## Matching a target Young's modulus within crystals of the CsCl type

Using WC in SIESTA 5.4.2, we compute the Young's modulus of 12 crystals of the CsCl type one by one until a candidate reaches 101.20 GPa within 10.00 GPa. The following table collects the mean nearest-neighbour distance of each candidate as obtained in earlier calculations.

```
candidate  mean nearest-neighbour distance (Å)
ScRu                                     2.750
AuPd                                     2.746
MnAu                                     2.751
MgZr                                     3.024
CsBr                                     3.656
LuAg                                     3.028
HfRu                                     2.783
WMo                                      2.729
NbW                                      2.786
VMn                                      2.464
LiPd                                     2.551
TaNb                                     2.845
```

The choice of candidates follows a trend seen in earlier results for crystals of the CsCl type. In these, a larger mean nearest-neighbour distance usually comes with a lower Young's modulus.

We start with HfRu and obtain a Young's modulus of 272.58 GPa. A larger mean nearest-neighbour distance should lower the result, so we calculate LuAg, with 3.028 Å, and find 101.86 GPa. LuAg meets the target with 101.86 GPa, after two runs.